At which pressure does the maximum zone-centre phonon frequency without LO shift of GaAs (wurtzite) reach 313.47 cm⁻¹? A deviation of 0.40 cm⁻¹ is allowed. The runs use bond-order in LAMMPS. The settings at which a calculation may be performed are restricted to 0, 0.5, 1 and 2 GPa.

A first calculation at 0 GPa gives 308.96 cm⁻¹. The first value was too low. It came from a setting at the end of the range. Every other setting lies on the same side. We try 0.5 GPa and get 311.25 cm⁻¹. A straight line through the last two runs reaches the target at about 0.98 GPa. The nearest available setting is 1 GPa. It gives 313.59 cm⁻¹. The target is met within the tolerance. That ends the search after three runs.